### Which of the crystals of three elements has the wanted elastic constant C12?

Using PBE in GPAW, I calculate the elastic constant C12 of one candidate at a time until one of 14 crystals of three elements reaches 149.29 GPa, within 5.00 GPa.

The following table lists the volume per atom for every candidate, as known from earlier calculations.

```
candidate	volume per atom (Å³)
MgCd3Te4 (P3m1)	35.52
LiScSn (half-Heusler)	21.11
Rb2PtC2 (P-3m1)	27.10
Ni2SbAs (P-6m2)	16.07
ZnSiO3 (R-3)	9.36
Al3Sb2As (I-4m2)	27.80
CuAg2Sn (Heusler)	18.08
CuAuSn2 (P-3m1)	21.44
BaLiBi (P-62m)	34.28
InAgSn (half-Heusler)	26.94
NbTlC2 (P6_3mc)	16.51
AlInO3 (cubic perovskite)	10.33
Ba4TeSe3 (Pm-3m)	39.11
Li2LaSn (Heusler)	21.80
```

For crystals of three elements, earlier results suggest that the elastic constant C12 is mostly lower where the volume per atom is larger. I let this guide the search.

1. First I calculate AlInO3, which gives 135.04 GPa.
2. The result lies below the target. Next I take ZnSiO3, with a smaller volume per atom of 9.36 Å³, and obtain 149.69 GPa.

So this is the crystal the search was after, and I stop here.